Finding the biaxial strain in the (001) plane that gives Zn4TeS3 (Cm) a target density

Using PBEsol in VASP, the biaxial strain in the (001) plane was adjusted from run to run to bring the density of Zn4TeS3 (Cm) to 4.781 g/cm³, within 0.008 g/cm³. The available settings are limited to -3, -2, -1 and 0 %.

Run 1 is at 0 % and gives 4.735 g/cm³. It is known that stretching a crystal usually lowers its density. As the value at this point was too low, −1 % was chosen next and returned 4.786 g/cm³. The value is accepted, being within the tolerance, and the search ends. For exactly 4.781 g/cm³, interpolation between runs gives a setting of about −0.90 %.